Which of 12 crystals of three elements has a volume per atom of 9.849 Å³, within 0.700 Å³? The volume per atom is calculated with PBEsol in GPAW, one candidate at a time. The table gives the known mean atomic mass for every candidate.

| candidate | structure | mean atomic mass (u) |
|---|---|---|
| AuSn8Sb | C222 | 126.84 |
| InAgAu2 | P3m1 | 154.16 |
| HfSiO4 | P2_1/c | 45.10 |
| ScMoC2 | P6_3/mmc | 41.23 |
| VRuSi | half-Heusler | 60.03 |
| WSiGe | Cmmm | 94.85 |
| ZnSnN2 | R3m | 53.03 |
| Al6As5P | P3m1 | 47.29 |
| Ga3Sb2As | Cc | 87.94 |
| HfWO4 | P4/mmm | 71.05 |
| GaFe2Au | P4/mmm | 94.60 |
| LiCdCu6 | P4/mmm | 62.58 |

Earlier results for crystals of three elements show that those with a higher mean atomic mass mostly have a larger volume per atom. This guides the choice here.

Calculated first, WSiGe has a volume per atom of 14.174 Å³.

That is too high, so a crystal with a lower mean atomic mass is next: HfWO4, at 71.05 u. It gives 10.199 Å³.

That matches the target of 9.849 Å³, so this is the crystal sought. The search ends after two runs.